**Selection of a crystal with a chosen band gap from crystals that contain selenium**

Which of 11 crystals that contain selenium has a band gap of 0.249 eV, within 0.050 eV? The band gap is calculated with vdW-DF-C09 in SIESTA 5.4.2, one candidate at a time.

Values of the formation energy from earlier calculations are given below for all candidates.

| candidate | structure | formation energy (eV/atom) |
|---|---|---|
| Zn5SeS4 | R3m | −0.84 |
| CdGeTeSe | P-6m2 | −0.09 |
| PtWSe4 | P3m1 | −0.25 |
| In4Te2SeS | P3m1 | −0.40 |
| Al4Se3S | P3m1 | −0.80 |
| Ag2HgSnSe4 | I-42m | −0.13 |
| WMoTe2Se2 | P-6m2 | −0.37 |
| Ti2Se3S | P-3m1 | −1.35 |
| Cu5SeS4 | R3m | −0.17 |
| CsKZnSe2 | P-4m2 | −0.67 |
| InSb3Se6 | R3m | −0.36 |

Previous results for crystals that contain selenium relate the two properties. Those with a higher formation energy mostly have a smaller band gap, and this directs the choice.

1. The search starts with PtWSe4, which gives 0.000 eV.
2. The value lies below the target. Next comes WMoTe2Se2, which has a lower formation energy, namely −0.37 eV/atom, and gives 0.735 eV.
3. A straight line through the last two results puts the target at a formation energy of about −0.29 eV/atom. Of the remaining candidates, InSb3Se6 is nearest, with −0.36 eV/atom. It gives 0.229 eV.

The search is complete. This crystal is the one that was looked for.